We search for the pressure that gives PbZrO3 (cubic perovskite) a change in volume per atom of -4.39 % within 0.20 %. The change in volume per atom is calculated with PET-OMat-S in UPET. Only the settings 2, 4, 6 and 8 GPa are available for calculation.

The search starts at 6 GPa, which gives -3.49 %.

This value is too high. One run does not show which way to move, so a second run is made at 4 GPa. It gives -2.40 %.

A linear estimate from the last two runs places the target near 7.7 GPa. The run at 8 GPa, the nearest available setting, gives -4.52 %.

This is within the tolerance. The search is complete.